The question is at which biaxial strain in the (001) plane the density of PdH12N6O4 (C2/m) reaches 2.153 g/cm³, within 0.005 g/cm³. This is answered by calculations with r2SCAN+rVV10 in VASP. Runs can only be performed at the following settings: 0, +1.2, +2.4 and +3.6 %.

The first run, at 0 %, gives 2.247 g/cm³.
The value so far is too high. Since stretching a crystal usually lowers its density, the next run uses +1.2 %, which gives 2.222 g/cm³.
The linear estimate based on the last two points is about +4.5 %. Since +3.6 % is the nearest setting that can be used, it was run next and yields 2.156 g/cm³.
With this, the tolerance is satisfied and the search was stopped.